Searching crystals that contain antimony for a wanted band gap

The task: among 10 crystals that contain antimony, find one with a band gap of 0.209 eV, within 0.040 eV. Each candidate takes an RPBE+D3 calculation in GPAW, run one after another. The structures themselves were relaxed with PBEsol, not with the method used for the values. Here are the candidates with their known mean atomic mass:

```
candidate       structure  mean atomic mass (u)
Al2Ga2SbAsP2          P-4                 56.51
Al4SbAs3               Cm                 56.81
Ga3SbAs2             C222                 80.13
Ga2In2SbAs3            Cm                 89.45
GaIn3Sb4             P3m1                112.65
GaSb          zinc blende                 95.74
GaIn3Sb3As             Cm                106.80
Ga4SbAs3               Cm                 78.18
Ga4SbAsP2             I-4                 67.19
Al4SbAsP2             I-4                 45.82
```

In earlier results for crystals that contain antimony, the band gap mostly falls as the mean atomic mass rises, so a higher mean atomic mass points to a smaller band gap. This guides our choice.

We start with Al4SbAsP2. Its band gap comes out as 1.273 eV. Too high. We pick a crystal with a higher mean atomic mass, Ga2In2SbAs3 (89.45 u), and get 0.000 eV. A straight line through the last two results puts the target at a mean atomic mass of about 82.29 u. Of the crystals left, Ga3SbAs2 (80.13 u) comes nearest, and it gives 0.209 eV. That is close enough to the target of 0.209 eV, so this crystal is the answer.